## Tuning the maximum zone-centre phonon frequency without LO shift of KTi2PC (P4mm) by biaxial strain in the (110) plane

We want to find the biaxial strain in the (110) plane at which the maximum zone-centre phonon frequency without LO shift of KTi2PC (P4mm) reaches 609 cm⁻¹, within 1 cm⁻¹. To answer this, we run calculations with PBEsol in the unnamed code. Only the settings -2.25, -1.5, -0.75 and 0 % are open to us for calculations.

The search starts at 0 %, where the result is 593 cm⁻¹.

I start at one end of the range, and the result falls short. This leaves settings on one side only. With -0.75 %, the value becomes 601 cm⁻¹.

A straight line through the last two runs reaches the target at about -1.50 %. The nearest available setting is -1.5 %, which gives 609 cm⁻¹.

Since the value is within the tolerance, the search ends.